Which share of Sn replaced by Sr brings the lattice parameter a of SnTe (rock salt) to 6.28 Å, give or take 0.02 Å? The calculations below, done with PET-OMAD-S in UPET, settle it. Settings other than 0, 25, 50, 75 and 100 % could not be run, so only those values are covered.

Starting at 25 %, the result is 6.38 Å. That is too high, and one run doesn't show which way to go, so the second run is at 0 %. It gives 6.28 Å. Close enough: the result is within tolerance, and two runs were needed in total.